We ask at which pressure the lattice parameter c of ZnPb2Te3 (I4/mmm) reaches 18.47 Å, within 0.01 Å, and answer this with PBE calculations in VASP. No settings other than 0, 0.5, 1 and 2 GPa were considered in the runs.

The search opens with a run at 0 GPa, which gives 18.59 Å.

The current value is too high, and the physics offers a clear guide here: pressure usually shortens the lattice parameters. Following this, the search turns to 0.5 GPa, where the value is 18.51 Å.

The change was in the right direction but too small, so we go on to 2 GPa and obtain 18.33 Å.

The last two runs, joined by a straight line, point to roughly 0.83 GPa. At 1 GPa, the closest setting available, the value is 18.45 Å.

The settings 0.5 GPa and 1 GPa are neighbours in the available range, and the target of 18.47 Å lies between their results, yet neither result falls within the tolerance. The closest is 1 GPa, with 18.45 Å. A straight line between the two results would reach the target at about 0.83 GPa.